# Finding a crystal with the wanted shear modulus among crystals of space group C2/m

Among 16 crystals of space group C2/m, we want one whose shear modulus comes to 138.27 GPa, within 5.00 GPa. Calculations run one candidate at a time with MACE-MPA-0+D3(BJ) in MACE 0.3.16. Below is the formation energy of each candidate, as found in earlier calculations.

| candidate | formation energy (eV/atom) |
|---|---|
| Al4GeO8 | −2.92 |
| YAl2Cu3O6 | −2.25 |
| Mg5Zn2O7 | −2.55 |
| Ce3TiO8 | −3.43 |
| YSc9Ga2N12 | −1.73 |
| Sr2ZrSnO6 | −3.02 |
| La3Sc2N5 | −1.59 |
| Zr2Hf3S10 | −1.68 |
| Hf2PtS6 | −1.20 |
| Bi2Sb2Te5S | −0.22 |
| Sb4Te3S3 | −0.20 |
| ZrTiZn2O6 | −2.58 |
| AlIn2Cu3O6 | −1.54 |
| SiSn3S8 | −0.56 |
| Sc2Se3 | −1.71 |
| Y2Sc3N5 | −1.97 |

In earlier results for crystals of space group C2/m, the ones whose formation energy is higher mostly have a shear modulus that is lower, so the formation energy is a useful guide here.

To start, we calculate Y2Sc3N5 and get 148.70 GPa. Being too high, this points towards a higher formation energy. The candidate Sc2Se3, with a formation energy of −1.71 eV/atom, gives 28.70 GPa. The linear estimate from the last two results is a formation energy of about −1.95 eV/atom. We take YSc9Ga2N12, at −1.73 eV/atom the nearest one left, and get 139.12 GPa. So this is the one, and no further candidates need checking.